To settle which biaxial strain in the (110) plane yields a density of 7.09 g/cm³ for CeMo2Si2C (P4/mmm), within 0.01 g/cm³, a series of PBEsol calculations was run in VASP. Runs are available at 0, +0.5, +1 and +1.5 % and at no other settings.

Starting at 0 %, the calculation returns 7.17 g/cm³. So far the result is too high. Physics offers a guide here: stretching a crystal usually lowers its density. Following that hint, the next run uses +0.5 % and yields 7.13 g/cm³.

A straight line through the last two runs reaches the target at about +1.00 %. The nearest available setting is +1 %, which gives 7.09 g/cm³. This result is close enough to the target of 7.09 g/cm³, and the search stops.